## Screening crystals that contain gallium for a chosen band gap

The task: find which of 14 crystals that contain gallium reaches a band gap of 1.643 eV, within 0.100 eV, calculating one candidate at a time with revPBE in SIESTA. Relaxation of the structures was done separately, with PBEsol. The candidates and their known mean atomic mass are as follows:

| candidate | mean atomic mass (u) |
|---|---|
| Al2GaInO6 (Cm) | 33.5 |
| Ga4InBN6 (Cm) | 40.7 |
| Ga3SbAs2 (Imm2) | 80.1 |
| Ga2SiGeO7 (Cm) | 32.0 |
| YGa4InN6 (Cm) | 47.2 |
| GaAlAs2 (P-4m2) | 61.6 |
| Ga4In2AsP5 (Cm) | 61.5 |
| Al2GaP3 (Cc) | 36.1 |
| InGaZnO4 (R3m) | 44.8 |
| AlGaO3 (I4/mcm) | 28.9 |
| GaAlN2 (P3m1) | 31.2 |
| GaInCuO4 (R3m) | 44.6 |
| Ga2In2As3N (Pm) | 76.0 |
| ScGaN2 (R-3m) | 35.7 |

Among crystals that contain gallium, a higher mean atomic mass mostly goes with lower values of band gap, according to earlier results. The search uses this.

Calculated first, Ga2In2As3N gives 0.000 eV.

That is too low, so a crystal with a lower mean atomic mass comes next: YGa4InN6, with 47.2 u. It gives 1.421 eV.

A straight line through the last two results puts the target at a mean atomic mass of about 42.7 u. Of the crystals left, GaInCuO4 comes nearest (44.6 u), and it gives 0.000 eV.

GaInCuO4 does not follow the rule of thumb: its result is further from the target. Other factors besides the mean atomic mass play a part, and the search continues. Since the result is below the target, a crystal with a lower mean atomic mass is chosen next. This is GaAlN2, whose mean atomic mass is 31.2 u, and its result is 3.070 eV.

Linear estimate from the last two results: a mean atomic mass of about 37.4 u. Next is Al2GaP3, nearest at 36.1 u, giving 1.673 eV.

The search therefore ends here with the crystal sought.